The minimum optical phonon frequency of crystals of space group Cm and the search for a target value

The question is which of 8 crystals of space group Cm has a minimum optical phonon frequency within 3.00 cm⁻¹ of 173.84 cm⁻¹. Calculations with PBEsol in VASP are made for one candidate after another.

The mean nearest-neighbour distance of each candidate is known from earlier calculations. The following table lists these values.

```
candidate     mean nearest-neighbour distance (Å)
TaNbAsP                                      2.54
Al3Ga2As2P3                                  2.38
Cs2Ge2Br3Cl3                                 2.75
Sc3AlInN5                                    2.16
ScAl2GaN4                                    1.92
CaCu2SiSeS3                                  2.26
Mg4TeSe3                                     2.60
Si3PbC4                                      1.93
```

The choice of candidates rests on earlier results for crystals of space group Cm. In these, the minimum optical phonon frequency is mostly lower where the mean nearest-neighbour distance is larger. Si3PbC4 is calculated first. The result is 118.31 cm⁻¹. A result that is too low calls for a smaller mean nearest-neighbour distance. The candidate ScAl2GaN4 has 1.92 Å. It yields 171.86 cm⁻¹. The target was 173.84 cm⁻¹, and this result lies within the tolerance. This crystal is therefore the one that was sought.